This memo reports a search among 11 crystals that contain germanium for one with a minimum direct gap of 3.3 eV, to within 0.2 eV. Candidates are calculated one after another with GLLB-SC using GPAW 26.7.0. The crystal structures had been relaxed with LDA before these calculations. For guidance, the table gives the already known mean atomic mass of every candidate.

\begin{tabular}{lr}
\hline
candidate & mean atomic mass (u) \\
\hline
GeSnO4 (Pmn2\_1) & 42.56 \\
GeO2 (rutile) & 34.88 \\
GeO2 (P3\_121) & 34.88 \\
ZrPtGe (half-Heusler) & 119.64 \\
SiGe3 (P6\_3mc) & 61.49 \\
Ge3TeSeS (P3m1) & 76.09 \\
TiGeO4 (Pmn2\_1) & 30.75 \\
Mg2TiGeO6 (R3) & 26.51 \\
Sc2GeTe3Se (Imm2) & 89.19 \\
Ge2TeS (Cm) & 76.23 \\
Si5GeN8 (Pm) & 23.22 \\
\hline
\end{tabular}

Among crystals that contain germanium, a higher mean atomic mass has mostly gone with a smaller minimum direct gap in earlier results, and the search uses this as a guide.

Run 1: GeO2 (rutile), with 3.8 eV.

With the result too high, the search moves to GeSnO4, whose mean atomic mass is 42.56 u, a higher value. It yields 3.3 eV.

The crystal meets the requirement, so no further candidates are checked. Total: two runs.